Matching a wanted longitudinal speed of sound with one of the crystals that contain hafnium

Here the search runs over crystals, not settings: 10 crystals that contain hafnium, each calculated in turn with r2SCAN in the unnamed plane-wave code, until one has a longitudinal speed of sound of 3.9 km/s within 0.1 km/s.

Here are the candidates with their known mean atomic mass:

| candidate | mean atomic mass (u) |
|---|---|
| Hf2VCN2 (P3m1) | 75 |
| Hf5Se4 (I4/m) | 134 |
| Hf6Ta2Si2GeC (C2) | 131 |
| Zr2HfCN2 (P-3m1) | 67 |
| ZrHfSiB (P4/mmm) | 77 |
| ZrHf2TiN4 (I-4m2) | 69 |
| La4ZrHf3O14 (R-3m) | 64 |
| Hf2C (CdI2 type) | 123 |
| HfSF2 (P4/mmm) | 62 |
| HfNb3N4 (P-6m2) | 64 |

In earlier results for crystals that contain hafnium, the longitudinal speed of sound mostly falls as the mean atomic mass rises, so a higher mean atomic mass points to a lower longitudinal speed of sound. This guides our choice.

1. Candidate one is La4ZrHf3O14, and its longitudinal speed of sound is 6.3 km/s.
2. Since the value is too high, the next candidate has a higher mean atomic mass: Hf6Ta2Si2GeC with 131 u, giving 5.1 km/s.
3. This lies above the target. A crystal with a higher mean atomic mass comes next, namely Hf5Se4 (134 u), and the result is 3.9 km/s.

That matches 3.9 km/s closely enough, and we have found our crystal.